## Which of the crystals of three elements reaches a target effective electron mass

Among 16 crystals of three elements, we look for an effective electron mass of 0.67 mₑ within 0.04 mₑ, computing each candidate with PBE in GPAW 26.7.0. A relaxation with r2SCAN precedes these calculations and fixes the structures.

Before the search starts, we list the band gap of each candidate from earlier calculations.

| candidate | band gap (eV) |
|---|---|
| CsCu2Br3 (Cmcm) | 1.47 |
| Pb3As2O8 (C2) | 3.44 |
| TiSi2C3 (P3m1) | 0.67 |
| Cu2AgBr3 (Cmcm) | 0.77 |
| CsTlCl3 (Fm-3m) | 1.00 |
| MgGeN2 (R-3m) | 2.49 |
| Mg2PCl (P-6m2) | 1.23 |
| Sr2I2O (Cmmm) | 2.52 |
| Bi5Sb3S12 (Pm) | 1.26 |
| B2PN (P3m1) | 0.61 |
| Sr2OF2 (Cmmm) | 2.91 |
| Si3SnO8 (P3) | 3.61 |
| Mg3TeSe2 (P6_3mc) | 1.64 |
| Ca2SO (P4/mmm) | 2.33 |
| CsHgF3 (cubic perovskite) | 0.83 |
| SiGeO4 (P1) | 4.56 |

Earlier results for crystals of three elements show that those with a larger band gap mostly have a larger effective electron mass. This guides the choice of the next candidate. The search opens with Si3SnO8. Its effective electron mass is 1.18 mₑ. Too high. Next comes Mg3TeSe2, with a smaller band gap of 1.64 eV. We obtain 0.18 mₑ. The last two results define a line that meets the target at a band gap of roughly 2.61 eV. We choose Sr2I2O, with 2.52 eV, and get 0.65 mₑ. The result lies within the tolerance. We take this crystal as the answer and end the search.